Among 10 crystals that contain silver, which one reaches a density of states near the Fermi level of 0.627 states/eV per atom, within 0.020 states/eV per atom? We calculate the density of states near the Fermi level with PBEsol in Elk, candidate by candidate. The geometries come from an earlier relaxation with r2SCAN.

The mean atomic mass is available for all candidates:

```
candidate,structure,mean atomic mass (u)
InAg,P4/mmm,111.34
Al2NiAg,Heusler,55.13
In2Ag,antifluorite,112.50
Nb2AgRu,P4/mmm,98.69
AgRe2,Fmmm,160.10
ZnAgP,half-Heusler,68.07
LiAgAuSn,F-43m,107.62
SrAg2Si2,I4/mmm,71.91
AgAuSn,R3m,141.18
Cu2AgSn,P-6m2,88.42
```

For crystals that contain silver, mean atomic mass and density of states near the Fermi level tend to rise together. A higher mean atomic mass mostly means a higher density of states near the Fermi level. This trend steers the search. First candidate: ZnAgP, with a density of states near the Fermi level of 0.095 states/eV per atom. Below the target, so we move to a higher mean atomic mass. AgAuSn (141.18 u) yields 0.328 states/eV per atom. We are below the target. We pick a crystal with a higher mean atomic mass. That is AgRe2, with 160.10 u, and it gives 0.627 states/eV per atom. This is the crystal we wanted. No further candidates are needed.